Using VASP with PBEsol, we search for the biaxial strain in the (001) plane that brings the volume per atom of FePt3 (Cmmm) to 14.594 Å³ within 0.040 Å³. The accessible settings are restricted to 0, +1.5, +3 and +4.5 %.

The run at 0 % returns 14.344 Å³. The current value is too low, and stretching a crystal usually gives it more volume. The search therefore moves to +1.5 %, with 14.613 Å³. This is within tolerance, and the search ends. An exact 14.594 Å³ would follow at about +1.39 %, interpolated between runs.